Calculations with the unnamed code at the rVV10 level are employed to determine the biaxial strain in the (0001) plane at which the mean nearest-neighbour distance of WMo3Te6Se2 (P3m1) equals 2.7138 Å within 0.0020 Å. Calculations are available only at -2.4, -1.2, 0, +1.2 and +2.4 %, so the answer has to be drawn from these settings.

A calculation at 0 % provides the starting value of 2.7060 Å.

The result so far was too low, and since stretching a crystal usually moves its atoms apart, the next run used +2.4 %, which gave 2.7241 Å.

A linear estimate based on the two latest runs gives roughly +1.0 %, and the calculation at the closest available setting, +1.2 %, returns 2.7148 Å.

As this result falls within the tolerance around the target of 2.7138 Å, the search stopped at this point.

Taken together, these calculations are summarized below in the order in which they were made.

```
strain (%)  mean nearest-neighbour distance (Å)
0                                        2.7060
2.4                                      2.7241
1.2                                      2.7148
```